**Which biaxial strain in the (110) plane puts the volume per atom of MnCo (P4/mmm) where we want it**

At what biaxial strain in the (110) plane does MnCo (P4/mmm) reach a volume per atom of 9.79 Å³, to within 0.02 Å³? Calculations with PBEsol in VASP can settle this. Only the following settings are available for the runs: -3, -2, -1 and 0 %.

The first run, at -1 %, gives 9.99 Å³. At this point the result is too high. The physics helps here: stretching a crystal usually gives it more volume. So -3 % is the sensible next step, and it returns 9.78 Å³.

That is within the tolerance, so the search stops here. For exactly 9.79 Å³, interpolation between the runs gives about -2.90 %.